The task was to identify which of 14 crystals that contain magnesium has a formation energy of -0.9842 eV/atom within 0.0900 eV/atom. The formation energy was computed successively for individual candidates with PBE in ABINIT. Values of the volume per atom from earlier calculations are collected for all candidates in the following table.

\begin{tabular}{lrr}
\hline
candidate & structure & volume per atom (Å³) \\
\hline
Y2MgAg2Sn & P3m1 & 24.2 \\
MgO & wurtzite & 12.2 \\
MgCdTeS & R3m & 29.5 \\
Mg3Sb2 & Pn-3m & 29.7 \\
BaNa2MgP2O8 & P-3 & 12.6 \\
MgMnO3 & cubic perovskite & 10.2 \\
MgCdPb2O4 & Pm & 19.7 \\
MgO & P6\_3/mmc & 11.4 \\
CaMgSi2O6 & R-3 & 11.5 \\
MgZnTe2 & P3m1 & 32.0 \\
MgVO3 & cubic perovskite & 10.5 \\
Mg2Se3C2O3 & C2 & 20.6 \\
MgGeN2 & P3m1 & 12.3 \\
SrMgTaAlO6 & F-43m & 11.6 \\
\hline
\end{tabular}

Earlier results for crystals that contain magnesium show that those with a larger volume per atom mostly have a higher formation energy. This trend was used to guide the choice among the candidates.

The first candidate, MgZnTe2, gives a formation energy of -0.6586 eV/atom. With the value above the target, the search moved to MgCdTeS, a crystal with a smaller volume per atom (29.5 Å³), which gives -0.8188 eV/atom. Since the result is too high, Y2MgAg2Sn, whose volume per atom is smaller at 24.2 Å³, was calculated next, giving -0.3775 eV/atom. The value for Y2MgAg2Sn departs further from the target, against the expected trend, so the volume per atom evidently does not determine the outcome alone. To lower the result, we selected a crystal with a smaller volume per atom: MgCdPb2O4, at 19.7 Å³. Its calculation yields -1.3503 eV/atom. Fitting a straight line to the last two points, the target corresponds to a volume per atom near 21.4 Å³. Mg2Se3C2O3, at 20.6 Å³, is the nearest candidate left and yields -0.9428 eV/atom. The result lies within the tolerance, and this crystal is therefore the one sought.